At which pressure does the lattice parameter a of Ba2NbBiO6 (P4/mmm) reach 4.2216 Å, within 0.0050 Å? We answer this with a series of PBEsol calculations in the unnamed plane-wave code. Runs were possible at 0, 2.5, 5, 7.5 and 10 GPa and at no other settings, which limits the question to these points.

At 0 GPa, the initial run gives 4.2711 Å. The value so far was too high. Because pressure usually shortens the lattice parameters, the next run used 2.5 GPa, which gave 4.2458 Å. A linear estimate from the last two runs points to about 4.9 GPa, so we run at 5 GPa, the closest available setting, and obtain 4.2216 Å. This meets the target of 4.2216 Å within the tolerance, and the search stops.